Finding the thickness of a film with (001) faces that gives Hf3CN2 (Immm) the wanted density of states near the Fermi level

Task: find the thickness of a film with (001) faces at which the density of states near the Fermi level of Hf3CN2 (Immm) reaches 0.31 states/eV per atom, within 0.01 states/eV per atom. We answer this with r2SCAN calculations in the unnamed plane-wave code. You can run the calculation at 4.8, 9.6, 14.5 and 19.3 Å, but at no other setting.

We start at 14.5 Å. The result is 0.34 states/eV per atom.
The value is too high. We do not yet know the direction. A second run at 9.6 Å gives 0.41 states/eV per atom.
The step made things worse. We switch to 19.3 Å, on the other side. This gives 0.31 states/eV per atom.
That meets the target of 0.31 states/eV per atom. No more runs are needed.